This section records a search among 10 crystals of space group P1 for one with a band gap of 2.674 eV, within 0.200 eV. Each candidate was calculated in turn with GLLB-SC in GPAW. I had relaxed the crystal structures with PBE before these calculations. I already had the mean atomic mass for each candidate, as given below.

| candidate | mean atomic mass (u) |
|---|---|
| GeSnSb4Se8 | 93.58 |
| Al3Ga3AsP5 | 43.33 |
| Mg3Si2Ge2SnN8 | 31.57 |
| MgZnGeSnN4 | 42.13 |
| TaNbAl2N4O2 | 41.58 |
| HgCdTe2 | 142.05 |
| Mg3ZnSi4N8 | 22.67 |
| Si2Ge3SnN8 | 36.06 |
| Mg4Si2GeSnN8 | 28.55 |
| SiGeTeS3 | 54.08 |

For crystals of space group P1, earlier results indicate that a higher mean atomic mass mostly goes with a smaller value of band gap, and I chose the candidates with this in mind.

1. The first candidate is Si2Ge3SnN8, and its band gap comes out as 3.220 eV.
2. That is too high, so I turned next to a crystal with a higher mean atomic mass: Al3Ga3AsP5, whose mean atomic mass is 43.33 u. It gives 2.496 eV.

This is the crystal sought, with a value that matches 2.674 eV within the tolerance.